For 12 crystals of space group P2_1/c, the aim is to find one with a minimum direct gap of 3.99 eV (tolerance 0.20 eV). The minimum direct gap was obtained one candidate at a time, using HSE06@PBE in GPAW. The crystal structures had been relaxed beforehand with PBE, a different method from the one used here. For each candidate, the mean atomic mass is already available:

| candidate | mean atomic mass (u) |
|---|---|
| Y2Si2O7 | 31 |
| PbPSe3 | 95 |
| K2SnBr6 | 75 |
| ZnGeN2 | 42 |
| ZrGeO4 | 38 |
| MgBeSe4 | 58 |
| K2Li3GaO4 | 23 |
| MgSiO3 | 20 |
| Mg3P2O8 | 20 |
| LuTaO4 | 70 |
| KAs2HO6 | 29 |
| CsHSO4 | 33 |

The choice was guided by a trend seen in earlier results for crystals of space group P2_1/c: a higher mean atomic mass mostly comes with a smaller minimum direct gap. Starting with Y2Si2O7, a value of 6.75 eV is found. The value is too high. A candidate with a higher mean atomic mass, K2SnBr6 at 75 u, was calculated next and yields 2.84 eV. The linear estimate based on the last two points gives a mean atomic mass of about 62 u. Among the candidates not yet calculated, MgBeSe4 is closest at 58 u. It gives 2.16 eV. With MgBeSe4, the value moved away from the target, which the rule of thumb did not predict. Mean atomic mass therefore does not account for everything, and more candidates are tried. To bring the result up, CsHSO4 was tried, having a lower mean atomic mass of 33 u. It gives 7.20 eV. A linear estimate from the last two results places the target near a mean atomic mass of 49 u. The closest remaining candidate is ZnGeN2, at 42 u, which gives 2.77 eV. Taking the last two results as a straight line, the target corresponds to a mean atomic mass of roughly 40 u. ZrGeO4 (38 u) is the nearest remaining candidate, and 4.11 eV is obtained for it. This is therefore the crystal that was being looked for, with the target of 3.99 eV met within tolerance.